## Finding the right share of N replaced by C for a chosen volume per atom in NbN (NiAs type)

The aim is to find the share of N replaced by C that gives NbN (NiAs type) a volume per atom of 11.258 Å³, within 0.030 Å³. This is worked out with a series of calculations using SevenNet-0 in SevenNet 0.13.0. Only 0, 12.5, 50, 87.5 and 100 % are available as settings for the runs.

The first run, at 50 %, gives 11.193 Å³. That is too low, and a single run does not show which way to go, so the next run is at 0 %. It gives 10.952 Å³.

That was the wrong direction, so the next run goes the other way, to 87.5 %, and gives 11.365 Å³. Neither 50 % nor 87.5 % works. These neighbouring settings give results on either side of the target of 11.258 Å³, but both fall outside the tolerance. The best we can do is 50 %, which gives 11.193 Å³, while a straight line between the two results crosses the target at about 64 %.